To see where the lattice parameter a of TaCu3Te4 (P-43m) comes to 5.60 Å within 0.01 Å, I varied the share of Te replaced by Se and calculated each case with PBEsol in VASP. Runs are possible only at 0, 25, 50, 75 and 100 %.

I began with 75 %, which gave 5.67 Å. The value was above the target. Since a single run doesn't show the direction, I made a second one at 100 %, which gave 5.60 Å. This is close enough to 5.60 Å, and the search ended with that run.